A target density of states near the Fermi level among crystals of space group R32

Among 10 crystals of space group R32, one with a density of states near the Fermi level within 0.01 states/eV per atom of 0.63 states/eV per atom is sought. Calculations with PBE in VASP are run for one candidate at a time. All structures were first relaxed with PBEsol, and these relaxed structures were used here.

The following table lists the known mean atomic mass of each candidate.

| candidate | mean atomic mass (u) |
|---|---|
| Cr3Mo3Sn2 | 85.16 |
| AlFeO3 | 26.16 |
| Cr3Ga2Mo3 | 72.91 |
| Cr3Mo3Si2 | 62.50 |
| Cr3Mo3Pb2 | 107.28 |
| Ni3S2 | 48.04 |
| Cr3Mo3Ge2 | 73.64 |
| VFeO3 | 30.96 |
| VRuO3 | 40.00 |
| Ta3Nb3Ge2 | 120.85 |

The choice of candidates follows a pattern seen in earlier results for crystals of space group R32: a higher mean atomic mass mostly comes with a higher density of states near the Fermi level. A first calculation for Cr3Mo3Pb2 yields a density of states near the Fermi level of 0.83 states/eV per atom. Too high. The search turns to Cr3Mo3Sn2, whose mean atomic mass of 85.16 u is lower, and finds 0.81 states/eV per atom. The result exceeds the target. Moving to a lower mean atomic mass, the next candidate is Cr3Mo3Si2 (62.50 u), which gives 0.64 states/eV per atom. With this result, the search has found its crystal.